Question: at which biaxial strain in the (0001) plane does the volume per atom of TaMoSe4 (P-6m2) come to 20.827 Å³, within 0.040 Å³? I answer it with PBE+D3(BJ) calculations in the unnamed code. The available settings are 0, +1, +2 and +3 %, and nothing in between.

I begin with 0 % and get 20.323 Å³.

I need to correct a value that is too low. Given that stretching a crystal usually gives it more volume, the setting to try is +2 %. It yields 20.802 Å³. That is within the tolerance, so I stop here.